The aim was to find the biaxial strain in the (010) plane that brings the in-plane stress of Al2InN3 (Cc) to -4.70 GPa, within 0.50 GPa. I calculated it with PBEsol in VASP 6.6.1. The answer has to come from runs at -1.5, -0.75, +0.75 and +1.5 %, as I cannot run at any other setting.

At +0.75 %, the first run gives 2.44 GPa.

The current value is too high. From physics, more stretching needs more tensile stress. The next setting is therefore -0.75 %, and there the value is -2.49 GPa.

The linear estimate from the last two runs is about -1.42 %. I used -1.5 %, the nearest setting available, and it gives -5.02 GPa.

The result meets the target of -4.70 GPa within the tolerance, so the search ends after three runs.

The table below records every run, in the order in which I performed them.

```
strain (%)  in-plane stress (GPa)
0.75                         2.44
-0.75                       -2.49
-1.5                        -5.02
```